We search 11 elemental crystals for one with an elastic constant C33 of 277 GPa, within 20 GPa, computing candidates one by one with MEAM in LAMMPS 22 Jul 2025.

Earlier calculations give the volume per atom of each candidate, listed below.

```
candidate  structure  volume per atom (Å³)
Pd               hcp                14.732
Ti               hcp                17.608
Zr            P6/mmm                23.381
C           P6_3/mmc                 5.628
Pd          P6_3/mmc                14.718
Mg              R-3m                23.181
Mg               hcp                23.174
Y                hcp                33.173
Al               hcp                16.658
Si          P6_3/mmc                20.089
Co               hcp                11.051
```

Among elemental crystals, a larger volume per atom has mostly gone with a lower elastic constant C33 in earlier results, and the search uses this as a guide.

For Mg (hcp), the first candidate, the result is 70 GPa.

Since the result falls short, the next pick has a smaller volume per atom: Ti at 17.608 Å³, yielding 187 GPa.

A straight line through the last two results puts the target at a volume per atom of about 13.326 Å³. Of the candidates left, Pd (P6_3/mmc) comes nearest with 14.718 Å³, and it gives 290 GPa.

That matches the target of 277 GPa, and the search among crystals stops here.